At which thickness of a film with (11-20) faces does the mean nearest-neighbour distance of MgZn3Se2S2 (P3m1) reach 2.3826 Å, within 0.0020 Å? Calculations with PBE in the unnamed code answer this. Sampling is restricted to 4, 6, 8 and 10 Å, with nothing in between.

At 6 Å, the first run gives 2.3671 Å. That is too low, and one run does not show which way to go, so a second run follows at 8 Å. It gives 2.3676 Å.

That step went the right way but not far enough, so 10 Å is next. It gives 2.3825 Å. The target of 2.3826 Å is met within the tolerance, and the search is complete after three runs.

All runs described above are listed below in the order in which they were made.

| thickness (Å) | mean nearest-neighbour distance (Å) |
|---|---|
| 6 | 2.3671 |
| 8 | 2.3676 |
| 10 | 2.3825 |